At which pressure does the band gap of KLaHfTiO6 (F-43m) reach 2.55 eV, within 0.01 eV? I answer this question with calculations using revPBE in GPAW. The crystal structures used here had previously been relaxed with r2SCAN. The available data are limited to the settings 0, 2, 4, 6 and 8 GPa.

A first calculation at 2 GPa yields 2.48 eV. Being below the target, this result calls for a second run to establish the direction. At 4 GPa I obtain 2.51 eV.

On a linear estimate from the last two runs, the target lies at about 6.7 GPa. The next run was therefore at 6 GPa, which is as close as the settings allow, and it gives 2.53 eV. A linear estimate from the last two results places the target near 8.0 GPa. I therefore ran at 8 GPa, the closest setting available, which gives 2.55 eV. This meets the target of 2.55 eV within the tolerance, which concludes the search.